We now use MACE 0.3.16 and MACE-MPA-0+D3(BJ) to find out at what biaxial strain in the (0001) plane the in-plane stress of HgO (P3_221) comes to -1.056 GPa, allowing a tolerance of 0.090 GPa. Only the following settings are available for the runs: -1.5, -0.75, +0.75 and +1.5 %.

At +0.75 %, the first run comes out at 0.454 GPa.

With the value currently too high, we can use the fact that more stretching needs more tensile stress. This points us to -0.75 %, which gives -0.486 GPa.

The last two runs define a straight line, which crosses the target near -1.66 %. The closest setting on offer is -1.5 %. It gives -1.004 GPa.

This is within the tolerance, so the search ends here.